AlBN2 (P3m1): determination of the pressure that yields a specified band gap

At which pressure does AlBN2 (P3m1) attain a band gap of 3.79 eV, within 0.01 eV? The question was addressed by a series of LDA calculations in PySCF. The geometries were taken from an earlier relaxation with PBE. Of all conceivable settings, runs are possible only at 0, 5, 10 and 20 GPa.

The first run, at 0 GPa, gave 3.94 eV. The first run was made at the extreme end of the available settings, and its result was too high. Only settings on one side therefore remain, and 10 GPa was taken next. It gave 3.89 eV.

This moved towards the target without reaching it. Continuing in the same direction, 20 GPa gave 3.79 eV. This lies within the tolerance, and the search was completed.

All runs described above are listed in the following table in the order in which they were carried out.

| pressure (GPa) | band gap (eV) |
|---|---|
| 0 | 3.94 |
| 10 | 3.89 |
| 20 | 3.79 |